The aim is to find the biaxial strain in the (0001) plane at which SiC (R3m) has a mean nearest-neighbour distance of 1.8764 Å (tolerance 0.0010 Å). Calculations were run with PBEsol in VASP. The available settings are limited to -1.5, -0.75, 0, +0.75 and +1.5 %.

A first calculation at +1.5 % returns 1.8933 Å.

The current value is too high, and stretching a crystal usually moves its atoms apart. The search therefore continued with +0.75 %, which produced 1.8919 Å.

The change was in the right sense but insufficient, so −0.75 % is tried, with a result of 1.8760 Å.

The result falls within the tolerance, which completes the search.

All of the runs described above are given in the following table, in the order in which they were made.

| strain (%) | mean nearest-neighbour distance (Å) |
|---|---|
| 1.5 | 1.8933 |
| 0.75 | 1.8919 |
| −0.75 | 1.8760 |